At which thickness of a film with (001) faces does the mean nearest-neighbour distance of ZrTiO4 (P2/c) reach 1.943 Å, within 0.001 Å? Calculations with SevenNet-0 in SevenNet 0.13.0 answer this. The available settings are 5.1, 7.6, 10.2 and 12.7 Å. No others can be used.

The search begins at 5.1 Å, with a result of 1.923 Å. The search started from an extreme setting. That run gave a value that was too low. All remaining settings therefore lie on one side. The next choice was 10.2 Å, which gave 1.945 Å.

The target falls between the values at 5.1 Å and 10.2 Å. A run at 7.6 Å, in between, gives 1.943 Å. This meets the target of 1.943 Å within the tolerance. The search ends after three runs.